The aim here is to find the pressure at which the mean nearest-neighbour distance of Ta2Co3Mo3 (Amm2) reaches 2.5562 Å, to within 0.0010 Å. This was done with calculations using PBE in VASP 6.6.1. Only a fixed set of settings was available for the calculations, namely 0, 3, 6 and 9 GPa, so the answer has to be one of these.

The first run, at 6 GPa, gives 2.5650 Å. It is known that pressure usually brings the atoms closer together. As the result up to this point was too high, this pointed towards 9 GPa, which gave 2.5568 Å. This lies close enough to the target of 2.5562 Å, and the search was therefore stopped after two runs.